Which of 10 crystals of space group R3m that contain oxygen has a minimum direct gap of 2.923 eV, within 0.100 eV? The minimum direct gap is calculated for one candidate at a time with LAK in VASP. Before these calculations, the structures were relaxed with PBEsol. The mean atomic mass of every candidate is already known. The table lists it.

```
candidate  mean atomic mass (u)
MgGaInO4                  38.98
In2Cd3O6                  60.26
BaTiO3                    46.64
Mg2Zn3O5                  32.47
MgScGaO4                  29.00
Ga2O3                     37.49
ScBiO3                    60.39
ScAlMgO4                  22.89
Zn4Se3O                   64.30
Zn3Cd2O5                  50.10
```

Among crystals of space group R3m that contain oxygen, a higher mean atomic mass has in earlier results mostly gone together with a smaller minimum direct gap. The search draws on this tendency.

A first calculation for Zn3Cd2O5 gives a minimum direct gap of 0.544 eV. The value lies below the target. A lower mean atomic mass is called for, and MgScGaO4, at 29.00 u, gives 4.205 eV. The last two results define a straight line. It reaches the target at a mean atomic mass of roughly 36.39 u, so Ga2O3, at 37.49 u, is next. Its value is 2.948 eV. This meets the target of 2.923 eV within the tolerance. The crystal sought has been found after three runs.